At which biaxial strain in the (0001) plane does the maximum zone-centre phonon frequency without LO shift of SrRu2O6 (P-31m) reach 643 cm⁻¹, to within 3 cm⁻¹? Calculations with PET-MAD-S 1.6+D3(BJ) in UPET 0.3.1 are used to find out. Runs are possible at -4.5, -3, -1.5 and 0 % and at no other settings.

We begin at 0 %, which gives 660 cm⁻¹. With the first setting already at the limit of the range and its result too high, every remaining candidate lies on one side. Next in line is -1.5 %, with a result of 658 cm⁻¹. The last step helped but did not reach the target. The next run, further along at -3 %, gives 641 cm⁻¹. That is close enough to the target to count, and the search ends here.